Finding the strain along [001] under uniaxial stress that gives Hf2Sn2SeS7 (Cm) the wanted band gap

Let's find which strain along [001] under uniaxial stress brings the band gap of Hf2Sn2SeS7 (Cm) to 0.947 eV, within 0.010 eV. The calculations use HSE06 in VASP. Before these calculations, the crystal structures had already been relaxed with r2SCAN. The set of possible runs is limited to 0, +1, +2 and +3 %.

The first run, at 0 %, gives 1.020 eV.

So the opening run was at the edge of the range, and it gave too high a value. There is no room to go further out, which means every remaining candidate is on one side. We take +1 % next and get 0.950 eV. Since this is within the tolerance of the target value, there is no need for another run.